The question is which of 11 crystals of three elements has a maximum zone-centre phonon frequency without LO shift of 475.62 cm⁻¹, within 20.00 cm⁻¹. To answer it, the maximum zone-centre phonon frequency without LO shift is calculated with PET-MAD-S 1.6 in UPET, one candidate after the other.

The table below lists the mean atomic mass of each candidate, which is already known.

| candidate | mean atomic mass (u) |
|---|---|
| LiNbO3 (R3m) | 30 |
| Zr3CN2 (I4/mmm) | 52 |
| W4SN (I-4m2) | 130 |
| InAgAu (half-Heusler) | 140 |
| Al4AsP3 (P-4m2) | 34 |
| Li3Al2Bi2 (C2/m) | 70 |
| Al5Sb3P2 (R3m) | 56 |
| Y5GaN6 (P3m1) | 50 |
| Sc3CdC (Pm-3m) | 52 |
| Hg3Te2Se (Imm2) | 156 |
| TaNbO5 (I4mm) | 51 |

Within crystals of three elements, those with a higher mean atomic mass have mostly shown a lower maximum zone-centre phonon frequency without LO shift in earlier results, and this guides the search.

First in line is W4SN, with a calculated value of 429.59 cm⁻¹. Since the value is too low, we turn to Li3Al2Bi2, with a lower mean atomic mass of 70 u. The result is 386.66 cm⁻¹. Contrary to the rule of thumb, Li3Al2Bi2 took the value further from the target. The mean atomic mass is clearly not all that counts, and the search continues. Since the value is too low, we turn to Al5Sb3P2, with a lower mean atomic mass of 56 u. The result is 424.94 cm⁻¹. A linear estimate from the last two results places the target near a mean atomic mass of 37 u. The closest remaining candidate is Al4AsP3 (34 u), which yields 469.28 cm⁻¹. This is the crystal that was sought, and no further candidates need to be checked.